Search over biaxial strain in the (001) plane for the target mean nearest-neighbour distance of GaAs (zinc blende)

This search looks for the biaxial strain in the (001) plane at which the mean nearest-neighbour distance of GaAs (zinc blende) comes to 2.479 Å, within 0.001 Å, using PBE in VASP. The search is limited to the settings -3, -2, -1 and 0 %.

The search begins at 0 %, with a result of 2.489 Å. The value so far is too high. Since stretching a crystal usually moves its atoms apart, the search moves to −1 %, which gives 2.479 Å. The result matches the target of 2.479 Å within the tolerance, and the search stops after two runs.